# Tuning the density of SrCd2As2 (P-3m1) by strain along [0001] under uniaxial stress

We looked for the strain along [0001] under uniaxial stress at which the density of SrCd2As2 (P-3m1) comes to 5.871 g/cm³, allowing a tolerance of 0.004 g/cm³. Each run used r2SCAN in VASP. Bear in mind that we can only look at -0.8, 0, +0.8 and +1.6 %, since those are the settings for which runs can be done here.

The first run, at 0 %, gives 5.926 g/cm³. The value so far is too high. Since stretching a crystal usually lowers its density, the next setting to try is +1.6 %, which gives 5.871 g/cm³. That meets the target within the tolerance, which ends the search after two runs.